Target: a density of states near the Fermi level of 1.293 states/eV per atom for TiCo3 (Cu3Au type), within 0.004 states/eV per atom. Calculations with PBEsol in SIESTA search over biaxial strain in the (110) plane. Available settings for runs: -3, 0, +1.5 and +3 %, and none in between.

Starting at 0 % gives 1.282 states/eV per atom.

That is too low, and one run does not show which way to go. A second run at +1.5 % gives 1.211 states/eV per atom.

Wrong direction. The next run, at -3 % on the other side, gives 1.293 states/eV per atom.

That is close enough to 1.293 states/eV per atom, within tolerance, so no further run is made.